The task: find one of 13 films that contain sulfur whose electron affinity is 4.156 eV, within 0.060 eV. We calculate candidates one by one with PBEsol in VASP. The table below shows the band gap for each candidate, taken from earlier calculations.

<table>
<tr><th>candidate</th><th>crystal structure</th><th>film</th><th>band gap (eV)</th></tr>
<tr><td>Cu2GeS3(010)</td><td>Cc</td><td>16.7 Å</td><td>0.4</td></tr>
<tr><td>CdPbS2(100)</td><td>Pmn2_1</td><td>5.8 Å</td><td>0.8</td></tr>
<tr><td>Bi2SO2(100)</td><td>Pnnm</td><td>5.7 Å</td><td>1.1</td></tr>
<tr><td>AgBi2S3Cl(010)</td><td>P2_1/m</td><td>4.0 Å</td><td>1.5</td></tr>
<tr><td>ReMoTe2S2(110)</td><td>Imm2</td><td>10.0 Å</td><td>0.2</td></tr>
<tr><td>Zn4SeS3(11-20)</td><td>P3m1</td><td>9.6 Å</td><td>2.3</td></tr>
<tr><td>AgBiS2(11-20)</td><td>R-3m</td><td>6.2 Å</td><td>0.7</td></tr>
<tr><td>Mg2SeS(110)</td><td>P4/mmm</td><td>5.3 Å</td><td>2.8</td></tr>
<tr><td>ZnCd4Se2S3(100)</td><td>Imm2</td><td>8.2 Å</td><td>1.7</td></tr>
<tr><td>Si2CSO(010)</td><td>Cc</td><td>12.3 Å</td><td>2.0</td></tr>
<tr><td>Mg3HgTe3S(11-20)</td><td>P3m1</td><td>11.1 Å</td><td>1.5</td></tr>
<tr><td>La2SO6(001)</td><td>C2/c</td><td>4.0 Å</td><td>4.2</td></tr>
<tr><td>LiAlS2(11-20)</td><td>R3m</td><td>9.4 Å</td><td>2.0</td></tr>
</table>

We draw on earlier results for films that contain sulfur. In these, a larger band gap mostly means a smaller electron affinity. That steers the choice. ZnCd4Se2S3(100) goes first. It gives 4.248 eV. The result lies above the target. The next candidate needs a larger band gap. We take Si2CSO(010) (2.0 eV) and get 4.109 eV. This is the crystal we are looking for, so the search ends.